# Finding the thickness of a hydrogen-capped film with (0001) faces that gives C (P6_3/mmc) a chosen minimum direct gap

At which thickness of a hydrogen-capped film with (0001) faces does the minimum direct gap of C (P6_3/mmc) reach 2.47 eV, within 0.01 eV? Calculations with PBEsol in VASP 6.6.1 answer this. Calculations are available only at the following settings: 6.2, 8.3, 10.4 and 12.5 Å.

Our starting point is 8.3 Å, which gives 2.53 eV. This lies above the target. To learn which way the value moves, we add a run at 10.4 Å, and it gives 2.47 eV. The search therefore ends after two runs, since the result is within the tolerance.